At what pressure does the band gap of Ag2CO3 (C2/m) come to 1.86 eV, within a tolerance of 0.01 eV? This is settled by calculations at the HSE06@PBE level in GPAW 26.7.0. Before these calculations, the structures were relaxed using r2SCAN. Calculations are, however, available only at 0, 2.5, 5 and 7.5 GPa, so the answer must be drawn from these settings alone.

The calculation at 0 GPa returns 1.91 eV.

At the extreme setting tried first, the value came out too high. This leaves only the settings on one side of it, and of these 2.5 GPa is the next to be tried, yielding 1.86 eV.

This falls within the tolerance, and the search concludes after two runs.